Question: at which strain along [010] under uniaxial stress does the uniaxial stress of B3PN2 (Cm) reach -6.487 GPa, within 1.000 GPa? Calculations with PBEsol in VASP 6.6.1 answer it. The calculations can be done at -2.4, -1.2, +1.2 and +2.4 % and at no other setting.

First run: -2.4 %, giving -14.897 GPa.

Because more stretching needs more tensile stress and the current value is too low, the next setting to try is -1.2 %. This yields -7.076 GPa. The value -7.076 GPa at -1.2 % is within tolerance. The search ends after two runs.